**Picking out one of the crystals of space group P3m1 by its maximum zone-centre phonon frequency without LO shift**

Using PBE+D3(BJ) in the unnamed code, we calculate the maximum zone-centre phonon frequency without LO shift of 11 crystals of space group P3m1 one at a time until one reaches 329 cm⁻¹, within 10 cm⁻¹. We already know the mean nearest-neighbour distance of each candidate from previous calculations. The values are as follows.

```
candidate   mean nearest-neighbour distance (Å)
GaIn7TeSe7                                 2.66
ScInCS                                     2.21
Ga4Se3S                                    2.44
Zr2Se3S                                    2.64
W3MoSeS7                                   2.42
BiPTe2                                     2.88
Ga4TeSe3                                   2.49
Ti3SeS5                                    2.42
Zr3TiSe4S4                                 2.56
NaInBr4                                    2.88
Bi2TeSe                                    3.03
```

Earlier results for crystals of space group P3m1 show that those with a larger mean nearest-neighbour distance mostly have a lower maximum zone-centre phonon frequency without LO shift. We use this to guide the choice.

We start with Ti3SeS5, whose maximum zone-centre phonon frequency without LO shift comes out at 395 cm⁻¹.

Too high. A larger mean nearest-neighbour distance should help, so we try Zr3TiSe4S4 (2.56 Å) and get 333 cm⁻¹.

The result lies within the tolerance of the target, which makes this the crystal we seek.